A search was made for the thickness of a film with (10-10) faces that brought the net spin moment per atom of CrSb (NiAs type) to 1.62 μB, within 0.01 μB, using calculations with PBEsol in SIESTA. Before these calculations, the structures were relaxed with PBE. Only the settings 3.5, 7, 10.4 and 13.9 Å were accessible to the calculations.

The initial setting was 10.4 Å, for which 1.49 μB was obtained. This was lower than the target. A single result did not show in which direction to move, so the calculation was repeated at 3.5 Å, which gave 1.62 μB. As this was within the tolerance, the search stopped at that point.